Finding the share of Si replaced by W at which SiC (zinc blende) reaches a target density

The aim of this numerical experiment is to find the share of Si replaced by W at which the density of SiC (zinc blende) reaches 10.3 g/cm³, within 0.5 g/cm³, using PBE calculations in SIESTA. Runs are available at 0, 25, 50, 75 and 100 % and at no other setting.

At 50 %, the starting point of the search, the result is 8.1 g/cm³. Because the value is too low and the direction of the change is not yet known, a second calculation is carried out at 100 %, giving 12.4 g/cm³.

A linear estimate based on the two latest runs puts the target near 76 %. Running at 75 %, the nearest available setting, we obtain 10.4 g/cm³. That is close enough to the target, so the search stops at this point, having taken three runs.